This section searches 11 crystals of four elements for one with an effective electron mass of 0.56 mₑ within 0.03 mₑ. Each candidate's effective electron mass is calculated in turn with PBEsol, using GPAW.

The candidates and their band gap, as obtained in earlier calculations, are tabulated below.

| candidate | structure | band gap (eV) |
|---|---|---|
| Al3InSbAs3 | Ima2 | 0.61 |
| Sr2HfTiO6 | P4mm | 2.60 |
| Ba3ZrHf2O9 | P-3m1 | 3.35 |
| ScZn2CuS4 | I-42m | 1.58 |
| Al4GaInAs6 | C222 | 1.14 |
| BaTi2PbO6 | Pmc2_1 | 2.06 |
| HfSi2PbO8 | Imm2 | 1.45 |
| Rb2AgSbBr6 | Fm-3m | 0.60 |
| Zr2HfSnO8 | P-1 | 2.62 |
| Cs2YAgCl6 | Fm-3m | 3.69 |
| MgCd2TeSe2 | P3m1 | 0.65 |

Earlier results for crystals of four elements show that those with a larger band gap mostly have a larger effective electron mass, and this guides the choice of candidates.

1. Al3InSbAs3 is taken first, and its effective electron mass is 0.09 mₑ.
2. The result lies below the target. The next choice, Zr2HfSnO8, has a larger band gap of 2.62 eV and gives 0.55 mₑ.

The search stops at Zr2HfSnO8, whose value of 0.55 mₑ meets the target of 0.56 mₑ. In all, two runs were needed.